Task: find the biaxial strain in the (001) plane that brings the mean nearest-neighbour distance of Pb4SeS3 (Cmmm) to 2.97 Å (tolerance 0.01 Å). Method: PET-OMat-S, program: UPET 0.3.1. Admissible settings: -3, -1.5, 0, +1.5 and +3 %. No intermediate values can be computed.

The first run, at 0 %, gives 3.01 Å. The current result is too high. It is known that stretching a crystal usually moves its atoms apart. The search therefore moves to −1.5 %, which yields 2.97 Å. The deviation from the target 2.97 Å is within the tolerance. The search ends here.